The task is to find, among 14 crystals that contain tantalum, a crystal whose formation energy is -2.767 eV/atom to within 0.100 eV/atom. Candidates are computed one by one with vdW-DF2 in SIESTA 5.4.2. We already have the mean nearest-neighbour distance for each candidate from previous calculations:

| candidate | structure | mean nearest-neighbour distance (Å) |
|---|---|---|
| ZrTaC2 | R-3m | 2.32 |
| ScTaSi2O8 | I-4m2 | 1.73 |
| TaCu | R-3m | 2.85 |
| TiTaC2 | R-3m | 2.24 |
| HfTaC2 | R-3m | 2.31 |
| TaCu | NiAs type | 2.53 |
| Ta2Zn2O7 | C2/m | 1.91 |
| TaNbO5 | Pmc2_1 | 1.89 |
| Ta2O5 | Pmmn | 1.93 |
| TaCu | CsCl type | 2.75 |
| Ta2O5 | Pbam | 1.89 |
| Ta2O5 | I4/mmm | 1.94 |
| Ta3RhO8 | P2/m | 1.99 |
| Ta2O5 | Cmmm | 1.97 |

The choice is guided by what earlier results show for crystals that contain tantalum, namely that a larger mean nearest-neighbour distance mostly comes with a higher formation energy. Our first choice is Ta2O5 (Cmmm). Its formation energy is -3.206 eV/atom. That is too low, so next we take a crystal with a larger mean nearest-neighbour distance: Ta3RhO8, whose mean nearest-neighbour distance is 1.99 Å. It gives -2.680 eV/atom. So this crystal is the answer, matching -2.767 eV/atom closely enough.